Here we search for the pressure at which the density of ZnCdSeS (P3m1) equals 5.001 g/cm³ to within 0.020 g/cm³, using PBE in VASP 6.6.1. Calculations are only available at the following settings: 0, 1, 2 and 4 GPa.

The first run, at 0 GPa, gives 4.833 g/cm³. So far the result is too low. We know that pressure raises the density, and that points the search toward 2 GPa. The run with 2 GPa gave 5.003 g/cm³.

That falls within the tolerance, which finishes the search after two runs. To hit 5.001 g/cm³ exactly, interpolation between the runs points to about 1.98 GPa.